## The Debye temperature of ZnTe (zinc blende) as a function of the share of Te replaced by O

Calculations with UPET 0.3.1, using PET-OMAD-S, are employed to determine the share of Te replaced by O at which the Debye temperature of ZnTe (zinc blende) equals 253.13 K to within 7.00 K. Calculations are, however, available only at 0, 25, 75 and 100 %, so the answer must be drawn from these settings alone.

At 100 %, the calculation yields 382.73 K. At the extreme setting tried first, the value came out too high. This leaves only the settings on one side of it, and of these 75 % is the next to be tried, yielding 273.23 K. The last step went in the right direction but not far enough, so the next run is at 0 %, further on. It gives 221.53 K. On a linear estimate, the target should be met at approximately 46 %. The closest setting on offer is 25 %, and there the result is 254.74 K. This falls within the tolerance, and the search concludes after four runs.